Screening crystals of space group P4/mmm for a chosen Young's modulus

Among 11 crystals of space group P4/mmm, one with a Young's modulus of 115.47 GPa, within 7.00 GPa, is sought. Candidates are calculated one at a time with SevenNet-l3i5 in SevenNet. The following table gives, for each candidate, the mean nearest-neighbour distance obtained in earlier calculations.

```json
[
  {"candidate": "Cd2TeS", "mean nearest-neighbour distance (Å)": 2.905},
  {"candidate": "YCd4BiO4", "mean nearest-neighbour distance (Å)": 2.365},
  {"candidate": "Sr2SbCl", "mean nearest-neighbour distance (Å)": 3.038},
  {"candidate": "BaZr2PbO6", "mean nearest-neighbour distance (Å)": 2.286},
  {"candidate": "Mn2CoPt", "mean nearest-neighbour distance (Å)": 2.567},
  {"candidate": "La3Al2RuO9", "mean nearest-neighbour distance (Å)": 2.073},
  {"candidate": "Ti2Al8NiCu", "mean nearest-neighbour distance (Å)": 2.568},
  {"candidate": "Ba3MgP2O", "mean nearest-neighbour distance (Å)": 2.578},
  {"candidate": "NaLaTa2O6", "mean nearest-neighbour distance (Å)": 2.176},
  {"candidate": "Cs2HgPBr6", "mean nearest-neighbour distance (Å)": 2.933},
  {"candidate": "BaSrZr2O6", "mean nearest-neighbour distance (Å)": 2.278}
]
```

Among crystals of space group P4/mmm, a larger mean nearest-neighbour distance has mostly come with a lower Young's modulus in earlier results, which guides the selection.

For Cs2HgPBr6, the first candidate, the Young's modulus comes out as 29.40 GPa. Since the result is too low, Mn2CoPt is taken next, with its smaller mean nearest-neighbour distance of 2.567 Å. It gives 175.20 GPa. Since the result is too high, Cd2TeS is taken next, with its larger mean nearest-neighbour distance of 2.905 Å. It gives 66.81 GPa. This result is too low, so a crystal with a smaller mean nearest-neighbour distance is taken next: Ba3MgP2O, with a mean nearest-neighbour distance of 2.578 Å. It gives 38.26 GPa. The rule of thumb fails for Ba3MgP2O, whose result moved away from the target, so more than the mean nearest-neighbour distance is at work. The search goes on. Since the result is too low, Ti2Al8NiCu is taken next, with its smaller mean nearest-neighbour distance of 2.568 Å. It gives 113.70 GPa. This crystal matches the target, and the search ends here.